The biaxial strain in the (0001) plane at which TaCrMoC3 (P3m1) reaches a given density

To find the biaxial strain in the (0001) plane at which TaCrMoC3 (P3m1) has a density of 10.311 g/cm³ (within 0.020 g/cm³), calculations were run with MACE-MPA-0 using MACE. The data set contains runs for -2, -1, 0, +1 and +2 %, and for no other settings.

Starting at 0 %, the calculation gives 10.071 g/cm³.

The value so far is too low. Since stretching a crystal usually lowers its density, the next run uses -2 %, which gives 10.306 g/cm³. The result is within the tolerance, so the search stops here.